## Reaching a target mean nearest-neighbour distance in Si2Ge7Sn3 (Cm) by adjusting the biaxial strain in the (010) plane

This section asks what biaxial strain in the (010) plane brings the mean nearest-neighbour distance of Si2Ge7Sn3 (Cm) to 2.4577 Å. A tolerance of 0.0030 Å applies, and the calculations use r2SCAN in VASP 6.6.1. Calculations are available only at -2, -1, 0, +1 and +2 %.

The search begins at 0 %, which yields 2.4884 Å. So far the value is too high. The relevant fact is that stretching a crystal usually moves its atoms apart. Accordingly, -1 % is tried next. Its result is 2.4735 Å. A linear estimate from the last two results points to about -2.1 %. The closest setting that can be used is -2 %. It yields 2.4588 Å. The target of 2.4577 Å is thus met within the tolerance. The search ends after three runs.